# Target Young's modulus: a search among crystals that contain hafnium

Goal: find among 8 crystals that contain hafnium one with a Young's modulus of 123.1 GPa within 7.0 GPa. Candidates are calculated one after another using MACE-MPA-0 in MACE 0.3.16.

The volume per atom of each candidate is known from earlier calculations. The table below lists them.

```
candidate,volume per atom (Å³)
HfZnCu2Se4 (I-4),23.679
ZrHfSi2 (Pmc2_1),17.295
Sc3HfN4 (Pm-3m),11.414
Hf2VMoO8 (Cmm2),12.131
Zr3Hf2O10 (I4/mmm),11.217
HfTaSi2 (R-3m),17.703
Zr4Hf4SiCN6 (P2/m),12.830
BaCaHf2O6 (P4/mmm),14.331
```

For crystals that contain hafnium, earlier results link volume per atom and Young's modulus. A larger volume per atom mostly means a lower Young's modulus. The next candidate is chosen on that basis.

Candidate 1 is Sc3HfN4. The calculated Young's modulus is 418.8 GPa. That is too high. Next comes a crystal with a larger volume per atom: HfZnCu2Se4, at 23.679 Å³. It gives 43.0 GPa. That is too low. Next comes a crystal with a smaller volume per atom: HfTaSi2, at 17.703 Å³. It gives 171.6 GPa. End of search. The volume per atom of the wanted crystal should be between 17.703 Å³ and 23.679 Å³. That estimate rests on the results and on the search rule. No untried candidate falls in this range. The closest result came from HfTaSi2: 171.6 GPa. Total: three runs.